We have 10 crystals that contain lead. We look for one with a minimum direct gap of 1.0 eV, within 0.1 eV. Each candidate is calculated separately with PBE, using Quantum ESPRESSO 7.5. The crystal structures were relaxed beforehand with PBEsol.

Each candidate comes with a known mean atomic mass, shown in the table.

| candidate | mean atomic mass (u) |
|---|---|
| HfTiPb2O6 (R3m) | 74 |
| HfTi2Pb3O9 (P4mm) | 69 |
| Y2SnPbO6 (R32) | 60 |
| Pb5Te4Se (I4/mmm) | 163 |
| Pb3Se2S (P-3m1) | 135 |
| Pb2SeS (P4/mmm) | 131 |
| Hg4Pb4SeS7 (Cm) | 121 |
| ScNbPb2O6 (Pmm2) | 65 |
| ZrHfPb2O6 (Fm-3m) | 78 |
| CsPbBr3 (Amm2) | 116 |

Earlier results for crystals that contain lead show that those with a higher mean atomic mass mostly have a smaller minimum direct gap. We use this to choose the next candidate.

The first candidate is Pb2SeS. Its minimum direct gap comes out as 0.2 eV. The result lies below the target. So we turn to CsPbBr3, which has a lower mean atomic mass of 116 u. Its value is 1.8 eV. By a linear estimate, the target needs a mean atomic mass of about 124 u. The nearest crystal left is Hg4Pb4SeS7, with 121 u. Its value is 1.0 eV. This crystal meets the target of 1.0 eV. We stop after three runs.